The task is set for Co2Pd (I4/mmm). At which thickness of a film with (110) faces does its density of states near the Fermi level come to 1.065 states/eV per atom, within 0.009 states/eV per atom? Calculations with PBE in VASP 6.6.1 are used to answer this. Runs are possible only at 3.7, 5.6, 7.5 and 9.4 Å.

The starting point is 7.5 Å. There, 1.128 states/eV per atom is found. The value is too high. Which way to go cannot be told from one run. A second run at 5.6 Å gives 1.135 states/eV per atom.

The direction was wrong. A run on the other side, at 9.4 Å, gives 1.068 states/eV per atom. This lies within the tolerance of the target. The search is finished after three runs.